Here's the question. At what strain along [0001] under uniaxial stress does the minimum direct gap of TiRuO3 (R3c) reach 0.567 eV, within 0.010 eV? We answer it with r2SCAN calculations in VASP. Runs are possible at -1, 0, +1 and +2 %. That's the full list.

Let's begin at 0 %. We get 0.636 eV. The value is too high. To see which way it moves, we need a second run. At +1 % it's 0.570 eV. That is close enough to 0.567 eV. The search is done after two runs.